The question is at which pressure the change in volume per atom of Al2PBr (R-3m) reaches -1.101 %, within 0.100 %. I answered it with calculations using PET-OMat-S in UPET 0.3.1. Runs were only possible at 0.5, 1, 1.5 and 2 GPa, so the answer is limited to those points.

At 1 GPa, the first calculation comes out at -2.058 %. That is too low, and one run doesn't show which way to go, so the second run is at 2 GPa. It gives -3.911 %. The last two results, joined by a straight line, hit the target at roughly 0.48 GPa. So next is 0.5 GPa, giving -1.055 %. Close enough: the result is within tolerance, and three runs were needed in total.